We searched 9 crystals of two elements for a mean nearest-neighbour distance of 2.444 Å within 0.020 Å, calculating one candidate at a time with AM05 in VASP.

Known values of the mean atomic mass for the candidates:

| candidate | mean atomic mass (u) |
|---|---|
| Co5Pd (P-6m2) | 66.8 |
| LaGa2 (P6/mmm) | 92.8 |
| AlIr3 (Cu3Au type) | 150.9 |
| Si5Ge (Pmma) | 35.5 |
| ScPt3 (Cu3Au type) | 157.5 |
| Al3Pd2 (P-3m1) | 58.8 |
| NiCu (Cmmm) | 61.1 |
| MoN (NiAs type) | 55.0 |
| NbN (Cm) | 53.5 |

The choice is guided by earlier results for crystals of two elements: where the mean atomic mass is higher, the mean nearest-neighbour distance is mostly larger.

1. The search begins with AlIr3, at 2.698 Å.
2. Too high. Next is LaGa2, with the lower mean atomic mass of 92.8 u, giving 2.745 Å.
3. With LaGa2, the value went the wrong way, which shows that the mean atomic mass is not the only factor. We go on. Since the value is too high, we pick NbN with its lower mean atomic mass (53.5 u) and obtain 2.096 Å.
4. A straight line through the last two results puts the target at a mean atomic mass of about 74.6 u. Closest among those left is Co5Pd (66.8 u), which gives 2.432 Å.

The result is within tolerance, so this is the crystal sought, and the search ends after four runs.